Which biaxial strain in the (100) plane brings the mean nearest-neighbour distance of NiPtSi2 (Pmn2_1) to 2.362 Å, within 0.001 Å? Calculations with PBE, carried out in the unnamed code, settle this. Calculations can be run only at the settings -1.6, -0.8, 0, +0.8 and +1.6 %.

A first calculation at -1.6 % gives 2.358 Å.

The value so far is too low. It is known that stretching a crystal usually moves its atoms apart. The next setting is therefore -0.8 %, on the side this points to. It gives 2.362 Å.

This lies within the tolerance. The search ends here.